Which of 13 crystals of three elements has a mean nearest-neighbour distance of 2.29 Å, within 0.03 Å? To answer this, we run PBE calculations in VASP, one candidate at a time.

Each candidate comes with a known mean atomic mass, listed in the table below.

| candidate | structure | mean atomic mass (u) |
|---|---|---|
| CoPtB2 | Pmn2_1 | 68.91 |
| YPd2Si2 | I4/mmm | 71.58 |
| In4BSb5 | R3m | 107.89 |
| Co4Ni3Mo | P-4m2 | 63.47 |
| Nb4Ir3P8 | P-4m2 | 79.74 |
| Li6MgCl8 | Fm-3m | 23.30 |
| HfGeO4 | Pc | 52.52 |
| Sc2InN3 | I4/mmm | 41.13 |
| SrAg2Hg | Cmcm | 125.99 |
| Sc4In3N7 | R3m | 44.45 |
| Zr3MoSi4 | Pm | 60.25 |
| Mn3FeSi4 | R3 | 41.62 |
| RbCd4P3 | R-3m | 78.50 |

Among crystals of three elements, a higher mean atomic mass mostly goes with a larger mean nearest-neighbour distance, according to earlier results. This guides which candidate I pick next. The first candidate is Nb4Ir3P8, and its mean nearest-neighbour distance is 2.48 Å. With the result above the target, we turn to a lower mean atomic mass. The candidate Co4Ni3Mo has a mean atomic mass of 63.47 u and gives 2.50 Å. The result for Co4Ni3Mo moves away from the target, against the rule of thumb, so the mean atomic mass is not all that counts. We continue the search. Since the last value is too high, the next candidate is Sc4In3N7, with a lower mean atomic mass of 44.45 u. We obtain 2.29 Å. This matches 2.29 Å within the tolerance, so the search ends here after three runs.